The question here is at which strain along [001] under uniaxial stress the transverse strain of Ba4CaZr5O15 (Cmmm) reaches −0.33 %, within 0.03 %. We answer it with rigid-ion Morse calculations in LAMMPS 22 Jul 2025. The list of possible settings is short: -2, -1, +1 and +2 %. Nothing outside that list can be run.

The first run is at +1 %, and it gives −0.17 %.

The result is too high. It helps to recall that a crystal that is stretched in one direction usually shrinks across it. Following that, we try +2 %, which gives −0.33 %. That is within the tolerance of the target, so the search ends here.